## Finding the pressure for a target mean nearest-neighbour distance in Pd8SiPb3 (P-6m2)

We look for the pressure that brings the mean nearest-neighbour distance of Pd8SiPb3 (P-6m2) to 2.6105 Å (tolerance 0.0020 Å), calculating with r2SCAN in VASP 6.6.1. Runs are only possible at the settings 0, 4, 8 and 12 GPa.

We start at 8 GPa and obtain 2.5975 Å. Pressure usually brings the atoms closer together. With the value so far too low, the search continues at 4 GPa, which yields 2.6117 Å. This is within the tolerance, so the search ends. Exactly 2.6105 Å would need about 4.34 GPa, interpolated from the runs.